# Finding the pressure at which Hf3NbC4 (Pm-3m) reaches a given mean nearest-neighbour distance

Using GPAW and PBE, we sought the pressure at which the mean nearest-neighbour distance of Hf3NbC4 (Pm-3m) comes to 2.2913 Å, with a tolerance of 0.0020 Å. The calculations are limited to 0, 4, 8 and 16 GPa.

A first calculation at 16 GPa yields 2.2617 Å. With the value too low and given that pressure usually brings the atoms closer together, the search continues at 4 GPa: 2.2924 Å. That matches 2.2913 Å within tolerance, so the search stops here, after two runs. By interpolation, the value 2.2913 Å itself lies at about 4.43 GPa.